Picking a crystal with a set volume per atom from crystals that contain aluminium

This brief searches 9 crystals that contain aluminium for one whose volume per atom is 14.402 Å³, to within 0.100 Å³. Each candidate is calculated in turn with HSE03, using the unnamed code.

Each candidate is listed here with its mean atomic mass, which needs no new calculation.

| candidate | mean atomic mass (u) |
|---|---|
| Al3Ni2Rh (P-3m1) | 50.2 |
| VAl3 (I4/mmm) | 33.0 |
| AlNi (CsCl type) | 42.8 |
| AlNi2Cu3O6 (C2/m) | 35.9 |
| AlWSe4 (Cmmm) | 87.8 |
| Al2Ir (P-62m) | 82.1 |
| Al2Ni (P-62m) | 37.6 |
| Al2NiAg (Heusler) | 55.1 |
| Al2Pd (P-62m) | 53.5 |

Within crystals that contain aluminium, those with a higher mean atomic mass have mostly shown a larger volume per atom in earlier results, and this guides the search.

The search begins with Al2NiAg. Its volume per atom is 13.961 Å³. To bring the value up, the search moves to a higher mean atomic mass. With 82.1 u, Al2Ir is chosen, and it gives 14.400 Å³. That matches the target of 14.402 Å³, so this is the crystal that was sought.